# Searching sheets that contain sulfur for a target effective hole mass

We look for a crystal among 11 sheets that contain sulfur whose effective hole mass is 3.79 mₑ, to within 0.10 mₑ. Candidates are calculated one by one with r2SCAN+rVV10 in VASP. The atomic positions and cell shapes were taken from a prior relaxation with r2SCAN+D3(BJ).

Earlier calculations provide the minimum direct gap for all candidates. They are collected here.

| candidate | form | minimum direct gap (eV) |
|---|---|---|
| PtSn2S6 | 2 layers | 1.970 |
| WMo3S8 | 2 layers | 1.765 |
| WS2 | 2 layers | 1.937 |
| Mo2SeS3 | 2 layers | 1.707 |
| LuBiS2O | 2 layers | 0.750 |
| W2SeS3 | 2 layers | 1.821 |
| Hf2Se3S | 2 layers | 0.990 |
| InS | single layer | 2.383 |
| Ga4SeS3 | 2 layers | 2.375 |
| Hf2Sn2Se5S3 | 2 layers | 1.568 |
| WSeS | single layer | 1.826 |

Earlier results for sheets that contain sulfur show that those with a larger minimum direct gap mostly have a larger effective hole mass. This guides the choice of the next candidate.

1. The search begins with Hf2Se3S, and the result is 0.21 mₑ.
2. Since the value falls short of the target, Ga4SeS3 was taken next because of its larger minimum direct gap of 2.375 eV. The result is 3.83 mₑ.

This crystal is the one the search was for. It took two runs to find it.